For SiGe9 (R3m), the question is which biaxial strain in the (0001) plane gives a volume per atom of 20.746 Å³, to within 0.060 Å³. It is answered with LDA calculations in CP2K 2026.2. Only the following settings can be calculated: -3.6, -2.4, -1.2 and 0 %.

The first run, at -1.2 %, gives 21.155 Å³. Current value: too high. As stretching a crystal usually gives it more volume, the search turns to -2.4 %, which returns 20.738 Å³. The run at -2.4 % gives 20.738 Å³, which meets the target of 20.746 Å³. Interpolation between the runs puts exactly 20.746 Å³ at about -2.38 %.